Target mean nearest-neighbour distance: candidates among crystals that contain zinc

The aim is to find, among 8 crystals that contain zinc, one with a mean nearest-neighbour distance of 2.418 Å to within 0.020 Å. Each candidate is calculated in turn with PET-OMat-S in UPET. The known mean atomic mass of all candidates is listed in the following table.

| candidate | structure | mean atomic mass (u) |
|---|---|---|
| Mg3Zn3In4N8 | C2 | 46.69 |
| MgZn3Se2S2 | P3m1 | 55.31 |
| Zn5Te2S3 | I-4m2 | 67.83 |
| ZnF2 | rutile | 34.46 |
| ZnCd3Te2Se2 | Cmm2 | 101.97 |
| Mg3Zn2Cd3S8 | C2/m | 49.84 |
| ZnPb4Te3S2 | Cm | 134.11 |
| V3Zn3Ga2N2 | P-4m2 | 51.64 |

Among crystals that contain zinc, a higher mean atomic mass has mostly gone with a larger mean nearest-neighbour distance in earlier results, and the search uses this as a guide. First, ZnPb4Te3S2: the result is 2.856 Å. Too high. The next choice is Zn5Te2S3, whose mean atomic mass of 67.83 u is lower, and its result is 2.469 Å. A straight line through the last two results puts the target at a mean atomic mass of about 59.10 u. Of the remaining candidates, MgZn3Se2S2 comes nearest (55.31 u), and it gives 2.405 Å. With this, the crystal that was looked for is found.